Let me now determine at which share of Cu replaced by Ag the lattice parameter c of CdCu2SnSe4 (I-42m) equals 11.858 Å to within 0.040 Å. I calculate it with PBEsol, running GPAW. Keep in mind that the only settings I am able to compute are 0, 25, 50, 75 and 100 %.

At 25 % I obtain 11.511 Å. So far the result is too low, but one point alone does not show the direction. At 50 % I obtain 11.608 Å. Right direction, too small a step. Moving on to 75 %, I find 11.879 Å. The result lies within the tolerance of the target, so I am done after three runs. For exactly 11.858 Å, interpolation between the runs gives about 73.1 %.

All the runs I went through are set out below in the order in which they were done.

\begin{tabular}{lr}
\hline
share replaced (\%) & c (Å) \\
\hline
25 & 11.511 \\
50 & 11.608 \\
75 & 11.879 \\
\hline
\end{tabular}